The aim is to find the biaxial strain in the (001) plane at which V4Zn5 (I4/mmm) reaches a strain normal to the plane of −1.887 %, to within 0.200 %. We use LDA calculations, run in SIESTA 5.4.2. We can only run the calculation at -1.6, -0.8, +0.8 and +1.6 %.

At −1.6 %, the first run gives 2.328 %.

With the value too high at this point, the physics helps: a crystal that is stretched in a plane usually gets thinner across it. Following that, the next setting is +0.8 %, which gave −1.073 %.

Drawing a straight line through the last two results puts the target at about +1.37 %. We run at +1.6 %, the closest setting available, and get −1.954 %.

That falls within the tolerance, which finishes the search after three runs.